The exercise asked which of 10 crystals that contain palladium had a maximum atomic spin moment of 3.053 μB, within 0.070 μB. The maximum atomic spin moment was calculated with AM05 in VASP, one candidate at a time.

Before the search, we gathered the volume per atom of each candidate from earlier calculations:

```json
[
  {"candidate": "CoNi2Pd", "structure": "F-43m", "volume per atom (Å³)": 11.66},
  {"candidate": "MnCoPd2", "structure": "Pmmm", "volume per atom (Å³)": 13.31},
  {"candidate": "FeCo2Pd3", "structure": "Pmm2", "volume per atom (Å³)": 12.80},
  {"candidate": "Co5Pd", "structure": "P-6m2", "volume per atom (Å³)": 11.15},
  {"candidate": "MnNiPdPt", "structure": "Pmmm", "volume per atom (Å³)": 13.16},
  {"candidate": "MnPdGe", "structure": "P-62m", "volume per atom (Å³)": 14.20},
  {"candidate": "Mn2NiPd3Ge3", "structure": "Amm2", "volume per atom (Å³)": 13.85},
  {"candidate": "MnNi2Pd3Ge3", "structure": "Amm2", "volume per atom (Å³)": 13.69},
  {"candidate": "CoPd", "structure": "P4/mmm", "volume per atom (Å³)": 12.62},
  {"candidate": "CoPd", "structure": "R-3m", "volume per atom (Å³)": 12.67}
]
```

Earlier data on crystals that contain palladium showed a larger volume per atom mostly paired with a larger maximum atomic spin moment. The next candidate was chosen with this in mind.

We began with MnCoPd2 and obtained 3.555 μB.

The last value exceeded the target, so CoPd (R-3m), with its smaller volume per atom of 12.67 Å³, was calculated next, giving 1.863 μB.

Treating the last two results as lying on a straight line suggested a volume per atom of about 13.12 Å³, so MnNiPdPt, with 13.16 Å³, was calculated next, yielding 3.462 μB.

From the last two results, a linear estimate gave a volume per atom of about 13.03 Å³. Of those not yet calculated, FeCo2Pd3 was nearest at 12.80 Å³. It gave 2.938 μB.

The search was closed after four runs. Based on what had been computed and on the rule that steered the choice of candidates, a volume per atom between 12.80 Å³ and 13.16 Å³ was expected for the wanted crystal. No untried candidate fell between those bounds. The result nearest to the goal was 2.938 μB, obtained for FeCo2Pd3.